**Finding a wanted maximum gap near the Fermi level among point defects in crystals that contain silicon**

Among 10 point defects in crystals that contain silicon, you look for a maximum gap near the Fermi level of 2.5 eV, with a tolerance of 0.1 eV. The calculations run one by one in VASP with PBEsol.

The table below lists the distance to the site's neighbours of each candidate, taken from earlier calculations.

| candidate | crystal structure | defect | mean distance to neighbours (Å) |
|---|---|---|---|
| Mg2SiSnO6 | R3 | Cu-doped, cell of 40 atoms | 2.12 |
| Si5GeN8 | Pm | Se-doped, cell of 28 atoms | 2.29 |
| HfTiSi2C4 | P3m1 | Ga-doped, cell of 32 atoms | 2.06 |
| In2SiGeO7 | Cm | 16.7% Mg | 2.11 |
| Si7Ge | Pmm2 | As-doped, cell of 32 atoms | 2.42 |
| HfSiSn2O8 | Cmm2 | Al-doped, cell of 48 atoms | 1.97 |
| Os2Si3 | Pbcn | P-doped, cell of 40 atoms | 2.63 |
| HfSiC2 | P3m1 | 5.56% P | 2.41 |
| Si2GeSnO8 | Immm | 25% Al | 1.90 |
| MgCu2SiS4 | Pmn2_1 | Sb-doped, cell of 32 atoms | 2.51 |

For point defects in crystals that contain silicon, previous calculations show that distance to the site's neighbours and maximum gap near the Fermi level mostly move in opposite directions. A larger distance to the site's neighbours thus points to a smaller maximum gap near the Fermi level, and we choose accordingly.

You start with Sb-doped MgCu2SiS4, which gives 1.2 eV. The result lies below the target. You move to a smaller distance to the site's neighbours and pick Cu-doped Mg2SiSnO6 (2.12 Å), which yields 1.9 eV. Since the value falls short of the target, Al-doped HfSiSn2O8 comes next, with a smaller distance to the site's neighbours of 1.97 Å. It gives 2.2 eV. Too low, so you choose Si2GeSnO8 with 25% Al, whose distance to the site's neighbours is smaller at 1.90 Å. The calculation gives 2.5 eV. The value is close enough to 2.5 eV, so this crystal is the answer.